We look for a crystal among 14 crystals of space group Fmm2 whose lattice parameter b is 6.66 Å, to within 0.10 Å. Each candidate is calculated in turn, using HSE06 in the unnamed plane-wave code.

For every candidate, the mean atomic mass is known in advance. It is listed below.

| candidate | mean atomic mass (u) |
|---|---|
| Ge2Se3S | 69.04 |
| Pb2Se3S | 113.90 |
| Si3Ge4SnC8 | 36.85 |
| Nb4CN3 | 53.21 |
| Ti3MoSi2 | 49.29 |
| CdCu2SnSe2S2 | 72.53 |
| TiTa3Si2 | 107.81 |
| ZrTa2MoSi2 | 100.87 |
| MgCu2SiSe2S2 | 50.19 |
| Al6Ag2As3PTe4 | 71.49 |
| SiGe4Sn3C8 | 48.18 |
| Sn2Se3S | 84.40 |
| V3WSi2 | 65.47 |
| AlCu2Sn3 | 85.03 |

Among crystals of space group Fmm2, a higher mean atomic mass mostly goes with a larger lattice parameter b. The search uses this rule to choose the next candidate.

The calculation for Ti3MoSi2 comes first. It yields 8.41 Å.

The value is above the target. The next candidate needs a lower mean atomic mass. Si3Ge4SnC8 has 36.85 u and gives 6.42 Å.

The value is below the target. The next candidate needs a higher mean atomic mass. SiGe4Sn3C8 has 48.18 u and gives 6.66 Å.

This crystal fulfils the target of 6.66 Å. The search is complete.